### SiO2 (P4_12_12): biaxial strain in the (100) plane for a specified minimum direct gap

Goal: a minimum direct gap of 7.374 eV for SiO2 (P4_12_12), within 0.005 eV, set by biaxial strain in the (100) plane. All runs are HSE06@PBE calculations in GPAW. Crystal structures were relaxed beforehand with PBEsol. Runs are possible only at -1, 0, +1 and +2 %.

The search begins at 0 %, with a result of 7.408 eV.

Above target, direction unknown. Next run at +1 %: 7.377 eV. With this result inside the tolerance, the search ends. It took two runs.